This section searches 14 films that contain vanadium for one with a density of states near the Fermi level of 0.408 states/eV per atom. A deviation of 0.030 states/eV per atom is allowed. Each candidate is calculated separately with PBEsol in VASP 6.6.1. Earlier calculations provide the mean nearest-neighbour distance of all candidates. These values are listed below.

| candidate | crystal structure | film | mean nearest-neighbour distance (Å) |
|---|---|---|---|
| Nb2VCN2(110) | I4/mmm | 6.5 Å | 2.0586 |
| TaVRu2(110) | P4/mmm | 8.3 Å | 2.5539 |
| V2PtIr(110) | – | 8 Å, Pt at the surface | 2.5852 |
| VNiPt(001) | C2/c | 10.7 Å | 2.5200 |
| LiVO2(11-20) | R-3m | 6.9 Å | 1.9115 |
| VSiC2(11-20) | R3m | 7.7 Å | 1.8536 |
| ZrVC2(001) | – | 8 Å, Zr at the surface | 2.0490 |
| VGaSb(0001) | P3_112 | 11.6 Å | 2.6622 |
| VPd3(100) | I4/mmm | 5.7 Å | 2.6372 |
| V2Cr7(111) | – | 7 Å, V at the surface | 2.3267 |
| TiVCN(11-20) | R3m | 4.4 Å | 1.9876 |
| Ti5VC6(010) | C2/m | 9.0 Å | 2.0421 |
| VAl3(100) | I4/mmm | 7.5 Å | 2.6381 |
| VW2(001) | Fmmm | 13.0 Å | 2.5862 |

The choice of candidate follows earlier results. For films that contain vanadium, the mean nearest-neighbour distance and the density of states near the Fermi level mostly rise together.

1. First, TaVRu2(110) is calculated. The result is 1.091 states/eV per atom.
2. The value lies above the target. A crystal with a smaller mean nearest-neighbour distance is therefore next. This is VSiC2(11-20), at 1.8536 Å. The result is 0.402 states/eV per atom.

The result lies within the tolerance. This crystal is the answer, found after two runs.